The question here is which of the 11 crystals of space group I-4 comes to a band gap of 2.213 eV, to within 0.100 eV. Calculations are done one candidate at a time, with PBE in GPAW 26.7.0.

Earlier calculations give the following values of formation energy for the candidates:

```
candidate,formation energy (eV/atom)
BaCaTiSnO6,-2.598
Li2CdSiTe4,-0.531
ScAsO4,-2.137
ZnGa2S4,-0.739
SrCaW2O8,-2.653
MgCu2SnTe4,-0.317
ZrHfTiGeO8,-2.882
YMg4NbO8,-2.689
Al2AsPO8,-2.239
Zn2WMoO8,-1.774
SiO2,-2.695
```

Earlier work on crystals of space group I-4 suggests that their formation energies and band gaps mostly move in opposite directions, a higher formation energy going with a smaller band gap. That guided the selection here. A first calculation for YMg4NbO8 returns 3.164 eV. To bring the value down, a candidate with a higher formation energy is needed. ScAsO4, whose formation energy is −2.137 eV/atom, gives 4.522 eV. ScAsO4 did not follow the expected tendency and moved away from the target, so formation energy is only a partial guide. Further candidates follow. As the result exceeds the target, the next candidate has a higher formation energy. ZnGa2S4 (−0.739 eV/atom) yields 2.191 eV. This crystal meets the target within the tolerance, and the search finished after three runs.